## Which of the crystals of space group P-6m2 has the wanted transverse speed of sound?

This example searches among 11 crystals of space group P-6m2. The goal is a transverse speed of sound of 1.869 km/s, within 0.100 km/s. Each run calculates one candidate with PET-OMat-S in UPET.

Start with what is known. Earlier calculations give the following volumes per atom for the candidates.

```
candidate	volume per atom (Å³)
HfV5N6	9.1
Mn2PbSb	21.6
LaSc7	26.1
ZrVN2	10.3
AlCo6P4	11.2
Co3Cu5Ru2	12.0
SiC	11.1
HfTi3AlN3	12.1
CaLiAs	21.7
TaW2Mo2C5	10.7
Ba2CuAuAs2	27.2
```

Among crystals of space group P-6m2, a larger volume per atom mostly goes with a lower transverse speed of sound. This is known from earlier results, and it guides our choice.

1. First we calculate TaW2Mo2C5. This gives 4.233 km/s.
2. The value is above the target. The next candidate should have a larger volume per atom. We take Mn2PbSb, whose volume per atom is 21.6 Å³. The result is 1.885 km/s.

This crystal meets the target of 1.869 km/s. We stop after two runs.